On the biaxial strain in its plane needed for a given minimum direct gap in BiSbTe2Se (single layer)

For BiSbTe2Se (single layer), the aim is a minimum direct gap of 1.08 eV, within 0.01 eV, and the biaxial strain in its plane needed for it is sought through calculations with WC in PySCF. Prior to the calculations, PBE was used to relax the crystal structures. Runs could be performed at -1, 0, +1 and +2 % and at no other settings.

Starting at 0 %, the value obtained is 1.04 eV. A second run at +2 % is needed, because the value is too low and one run does not reveal which way to move. It gives 0.94 eV.

The last two runs, joined by a straight line, point to about −0.8 %. The closest available setting, −1 %, gives 1.08 eV. The result falls within the tolerance, which concluded the search.